**Finding a crystal of chosen Debye temperature among crystals of space group Pm**

This brief searches 15 crystals of space group Pm for a Debye temperature of 475.1 K within 20.0 K. Candidates are calculated one by one with PET-OMAD-S in UPET. For each candidate, the mean nearest-neighbour distance from earlier calculations is as follows.

```
candidate    mean nearest-neighbour distance (Å)
Zr3Si2GeN8                                1.8585
TaNb3Se6                                  2.5657
AlCu2Ag                                   2.5648
Al3InN4                                   1.9156
Cd3HgTe3S                                 2.6694
Nb2SbAsO10                                1.8860
Al2Ga2SbAs3                               2.4794
HfTa3Si4                                  2.5239
Pt3WSi4                                   2.4547
TiNb2CN2                                  2.0837
KLaAl2As2                                 2.7423
MgZn8CdSe10                               2.4509
HfTi2TaSi8                                2.5105
Al3GaSbAs2P                               2.4390
Si5Sn3                                    2.4364
```

The choice is guided by earlier results for crystals of space group Pm: where the mean nearest-neighbour distance is larger, the Debye temperature is mostly lower. Candidate one is HfTi2TaSi8: 507.8 K. As the value is above the target, TaNb3Se6 is chosen next for its larger mean nearest-neighbour distance of 2.5657 Å. It yields 280.2 K. Below target. Next is HfTa3Si4, whose mean nearest-neighbour distance is smaller, at 2.5239 Å. It returns 376.7 K. Search closed without a match. On the results so far and the rule guiding the search, the wanted crystal should have a mean nearest-neighbour distance between 2.5105 Å and 2.5239 Å, but none of the untried candidates falls within that range. The nearest result was that of HfTi2TaSi8, at 507.8 K.